### Screening crystals that contain tungsten for a target Young's modulus

This study searches among 13 crystals that contain tungsten for one with a Young's modulus of 219 GPa, to within 10 GPa, calculating candidates one by one with PET-OMAD-S in UPET 0.3.1.

Previous calculations supply the formation energy of all candidates, as shown in the table below.

| candidate | structure | formation energy (eV/atom) |
|---|---|---|
| Zr2V2ReW | C2/m | −0.205 |
| Hf3WSi5Ge3 | P2 | −0.463 |
| ZrWGe | Ima2 | −0.276 |
| TaNbW12 | Cmmm | −0.016 |
| HfTi3WC5 | R3m | −0.764 |
| TaAgW3 | Cm | 0.295 |
| TiW2CN2 | Amm2 | −0.613 |
| WSiSn | Cm | 0.079 |
| Hf3W3C2N4 | P321 | −0.862 |
| Hf6TaWC8 | I4/mmm | −0.848 |
| W3MoSi5Ge3 | P4mm | −0.323 |
| V2WMoSi8 | Cmm2 | −0.536 |
| AlRh2W | P4/mmm | −0.598 |

Among crystals that contain tungsten, a higher formation energy has mostly gone together with a lower Young's modulus in earlier results, and the search uses this as a guide.

The first calculation, for AlRh2W, yields a Young's modulus of 328 GPa. The value is above the target. The next candidate therefore has a higher formation energy: Zr2V2ReW, at −0.205 eV/atom, gives 125 GPa. A straight line through the last two results puts the target at a formation energy of about −0.387 eV/atom. Of the crystals left, W3MoSi5Ge3 comes nearest (−0.323 eV/atom), and it gives 366 GPa. Joining the last two results with a straight line points to a formation energy of about −0.251 eV/atom. Among those still untried, ZrWGe (−0.276 eV/atom) is nearest, and its result is 222 GPa. That value is close enough to the target of 219 GPa, so this crystal is the one sought.